At which pressure does MoP (WC type) attain a lattice parameter c of 3.150 Å, within 0.001 Å? The question was addressed by a series of PBEsol calculations in GPAW. No settings other than 0, 2.5, 5 and 10 GPa are accessible in the calculations.

An initial calculation at 0 GPa resulted in 3.175 Å. As the result is too high and pressure usually shortens the lattice parameters, the search was moved accordingly. With 5 GPa, 3.162 Å was obtained. A linear estimate from the last two results places the target near 9.6 GPa. The closest available setting is 10 GPa, which gave 3.151 Å. The target of 3.150 Å is thereby met within the tolerance, and the search was stopped.